At which shear strain between [110] and [001] does the mean nearest-neighbour distance of Al2GaInN4 (P-42m) come to 1.9328 Å, within 0.0008 Å? Calculations with r2SCAN+D3(BJ) in the unnamed plane-wave code give the answer. Keep in mind that runs exist for 0, +2.25, +4.5 and +6.75 % only.

Starting at +4.5 %, we obtain 1.9273 Å.

That is too low, and one run alone does not show which way to go, so a second run is made at 0 %. It gives 1.9377 Å.

The last two runs, joined by a straight line, point to about +2.1 %. The nearest available setting is +2.25 %. It gives 1.9324 Å.

This meets the target within the tolerance. In total the search took three runs.